Screening crystals that contain gallium for a target band gap

To find a crystal among 10 crystals that contain gallium whose band gap equals 1.72 eV within 0.10 eV, we calculated the band gap candidate by candidate using HSE06 in the unnamed code. The known values of the mean atomic mass for the candidates are collected in the following table.

| candidate | structure | mean atomic mass (u) |
|---|---|---|
| GaN | rock salt | 41.9 |
| GaAlAs2 | R3m | 61.6 |
| GaInP2 | P-4m2 | 61.6 |
| Ga3BAs4 | Amm2 | 65.0 |
| GaAsO4 | P3_121 | 34.8 |
| GaN | P6_3/mmc | 41.9 |
| Ga2O3 | C2/m | 37.5 |
| GaAlN2 | R3m | 31.2 |
| GaAl3As4 | Amm2 | 56.3 |
| GaP | R-3m | 50.3 |

Earlier results for crystals that contain gallium show that those with a higher mean atomic mass mostly have a smaller band gap, and this trend guided the choice among the candidates.

For the first candidate, Ga2O3, we obtain a band gap of 4.17 eV. This is above the target, so we turned to a crystal with a higher mean atomic mass, namely GaAl3As4 (56.3 u), which gives 1.96 eV. As the value lies above the target, the search continued with GaAlAs2, which has a higher mean atomic mass of 61.6 u and gives 1.68 eV. This crystal is therefore the one sought, and the search ended after three runs.